Finding the biaxial strain in the (001) plane that gives Bi2S3 (Pnma) a target density

Which biaxial strain in the (001) plane gives Bi2S3 (Pnma) a density of 7.151 g/cm³, within 0.020 g/cm³? We address this with PET-OMat-S+D3(BJ) calculations in UPET 0.3.1. Calculations are available only at -2.4, -1.2, 0, +1.2 and +2.4 %.

The initial setting is +1.2 %. It yields 6.964 g/cm³.

The current result is too low. It is known that stretching a crystal usually lowers its density. This points to -1.2 %, which yields 7.162 g/cm³.

With this result inside the tolerance, the search stops.

Interpolating the runs, we estimate that -1.07 % would give exactly 7.151 g/cm³.